## Locating the biaxial strain in the (001) plane that yields a desired effective electron mass for ZrTi5N4O6 (Cm)

The aim is an effective electron mass of 1.21 mₑ (tolerance 0.01 mₑ) for ZrTi5N4O6 (Cm), to be reached by varying the biaxial strain in the (001) plane. Calculations use PBE in Quantum ESPRESSO. The accessible settings are restricted to -0.5, 0, +0.5 and +1 %.

The first run, at 0 %, gives 1.24 mₑ.

Too high, but a single point leaves the direction open, so a second run follows at -0.5 %. It yields 1.21 mₑ.

This value falls inside the tolerance, which concludes the search.